For PaInRu2 (Heusler), we look for the biaxial strain in the (001) plane that gives a strain normal to the plane of 2.80 % within 0.20 %. Each run is a calculation with PET-MAD-S 1.6 in UPET. Runs are available at -1.6, -0.8, +0.8 and +1.6 % and at no other settings.

Starting at +0.8 %, the value comes out as -0.87 %.

The value obtained so far is too low. Since a crystal that is stretched in a plane usually gets thinner across it, the next run uses -0.8 %, which gives 1.24 %.

From the last two runs, a linear estimate gives about -1.98 %. The next run is made at -1.6 %, the setting closest to it, with the result 2.93 %.

This result lies within the tolerance of the target, and the search ends here.